So here's the problem: for Sc (hcp), what pressure gives a volume per atom of 25.97 Å³, to within 0.40 Å³? We'll work it out with r2SCAN calculations in the unnamed plane-wave code. We can only run the calculation at a fixed set of settings, namely -2, 0, 0.9, 9 and 30 GPa.

Our first setting is 30 GPa, and it gives 17.93 Å³.

The value so far is too low. We know that pressure lowers the volume per atom, so the next setting should lie on the side that corrects this. That points to 9 GPa, which gives 21.82 Å³.

That went the right way without reaching the target. Going further, to 0 GPa, gives 24.92 Å³.

A linear estimate from the last two points puts the target near -3.05 GPa. So we go to -2 GPa, the closest available setting, and get 25.90 Å³.

Since this is within the tolerance of the target value, there is no need for another run.